Suppose we want the minimum direct gap of RbCl (CsCl type) to be 4.869 eV, give or take 0.010 eV. What biaxial strain in the (110) plane is needed? Calculations with PBEsol, using Quantum ESPRESSO 7.5, will tell us. Each calculation has to use one of the settings listed here: -2.4, -1.2, 0, +1.2 and +2.4 %.

At -2.4 %, the first run comes out at 5.109 eV.

Our first run sat at one end of the range of settings, and the value it gave was too high. The only way forward is towards the other end, so we try 0 % next and obtain 5.044 eV.

Since the last step did not go far enough, we carry on in the same direction to +2.4 % and obtain 4.871 eV.

That is close enough to the target of 4.869 eV, and we can stop.